Which of 10 crystals of four elements has a volume per atom of 26.3 Å³, within 0.6 Å³? Calculations with SevenNet-l3i5 in SevenNet 0.13.0 are run for one candidate at a time. The mean atomic mass is already known for every candidate. The table below lists it.

| candidate | structure | mean atomic mass (u) |
|---|---|---|
| MgGa4CdO8 | F-43m | 39 |
| MgCdSeS | P3m1 | 62 |
| HfRuSn2O6 | C2/m | 61 |
| Rb2KCrF6 | Fm-3m | 38 |
| Al10GaInN12 | C2/m | 26 |
| AlIn3As2P2 | R3m | 73 |
| Lu2GaInO6 | R3 | 63 |
| MgZnSi2N4 | P2_1 | 25 |
| Ba2HfNbO6 | P4/mmm | 64 |
| LaLuY2O6 | I-42m | 59 |

The choice among candidates rests on a trend seen earlier for crystals of four elements. There, a larger volume per atom mostly accompanies a higher mean atomic mass.

The calculation begins with Al10GaInN12 and yields 8.9 Å³.

The target lies above this value. The next crystal should have a higher mean atomic mass, and AlIn3As2P2, at 73 u, is chosen. Its result is 26.4 Å³.

With this result the sought crystal is found. The search is complete.